Target: a band gap of 3.548 eV within 0.010 eV for CsPbCl3 (cubic perovskite). Variable: biaxial strain in the (001) plane. Calculations: GLLB-SC, GPAW. Structures: relaxed with r2SCAN before these calculations. Given: calculations can be carried out at -1, -0.5, 0, +0.5 and +1 % and at no intermediate or further setting.

First result, at +1 %, is 3.627 eV.

Since the first run already sat at an end of the range and came out too high, every remaining candidate lies on one side of it. Next: +0.5 %. Result: 3.589 eV.

By a straight line through the last two points, the target lies at about −0.04 %. Next run at 0 %, the nearest possible setting, gives 3.549 eV.

The result lies within the tolerance around the target 3.548 eV. The search stops after three runs.